Among 13 crystals that contain germanium, which has a Debye temperature of 1017.7 K, within 20.0 K? To find out, we calculated the Debye temperature of one candidate at a time with PET-OMAD-S in UPET.

From earlier calculations, the volume per atom of each candidate is known. We list these values here.

| candidate | structure | volume per atom (Å³) |
|---|---|---|
| ZnCu2GeSe4 | I-42m | 21.380 |
| ZrTi2TaSi4Ge4 | C222 | 15.358 |
| TiVGe2 | Pmm2 | 14.743 |
| Ca3GeN | Pm-3m | 21.472 |
| Si3Ge3N8 | P3 | 11.445 |
| NbWSi2Ge2 | Amm2 | 14.622 |
| SiGe2 | I4_1/amd | 21.694 |
| GeSnO4 | I4_1md | 10.812 |
| Si6GeC7 | R3m | 10.565 |
| SiGe7Sn4 | P3m1 | 26.245 |
| Pt4Si3Ge | Pmc2_1 | 15.190 |
| VWGe2 | Pmm2 | 14.808 |
| Ni2SiGe3 | Pn-3m | 14.622 |

Among crystals that contain germanium, a larger volume per atom mostly goes with a lower Debye temperature, according to earlier results. This guides which candidate to try next. Starting with GeSnO4, we obtain a Debye temperature of 566.2 K. The result falls short of the target, which points to a crystal with a smaller volume per atom. For Si6GeC7, with 10.565 Å³, the value is 1018.4 K. The search is complete: this is the crystal being looked for.